This section searches 11 crystals of two elements for a density of 12.7 g/cm³, with a tolerance of 0.5 g/cm³. The calculations use PBE in VASP and proceed candidate by candidate.

The table below lists the mean atomic masses of the candidates, which are already known.

| candidate | structure | mean atomic mass (u) |
|---|---|---|
| GaCd | Fd-3m | 91.07 |
| CuOs2 | P6/mmm | 148.00 |
| AlIn2 | fluorite | 85.54 |
| Au2Ge | antifluorite | 155.52 |
| Mo5Si | P4/mmm | 84.64 |
| B3N | Cmcm | 11.61 |
| Sc3H | Cmmm | 33.97 |
| CdTe4 | Im-3m | 124.56 |
| Ta5Si | F-43m | 155.47 |
| KRu4 | I4/m | 88.68 |
| PdCl4 | C2 | 49.64 |

Earlier results for crystals of two elements show that those with a higher mean atomic mass mostly have a higher density. This trend guides the choice of the next candidate. We begin with B3N, which gives 2.1 g/cm³. Since the value is too low, the next candidate should have a higher mean atomic mass. For CdTe4 (124.56 u), the result is 6.1 g/cm³. The value lies below the target. A higher mean atomic mass is called for, and Au2Ge, at 155.52 u, gives 12.9 g/cm³. The tolerance is satisfied. The search ends with this crystal.